Target: an in-plane stress of 5.11 GPa for TaNb3P4 (C2), to within 1.00 GPa, by varying the biaxial strain in the (001) plane. Calculations were done with PET-OMat-S in UPET. We can carry out calculations at -3, -1.5, +1.5 and +3 %, and at no other settings.

The first run, at +3 %, gives 10.60 GPa. The current value is too high. As more stretching needs more tensile stress, +1.5 % is the sensible next step, and it gives 5.71 GPa. That falls within the tolerance, which ends the search after two runs.